# Adjusting strain along [010] under uniaxial stress to reach a target density in Co2IrRu (C2/m)

For Co2IrRu (C2/m), the strain along [010] under uniaxial stress is varied until the density comes to 13.50 g/cm³ within 0.01 g/cm³, with each run calculated by PBE in SIESTA 5.4.2. We can run the calculations at -1.6, -0.8, 0, +0.8 and +1.6 %, and at no other settings.

The first run, at -1.6 %, gives 13.55 g/cm³.

The value so far is too high. Because stretching a crystal usually lowers its density, the next run uses -0.8 %, which gives 13.50 g/cm³.

With this result inside the tolerance, no further runs are needed.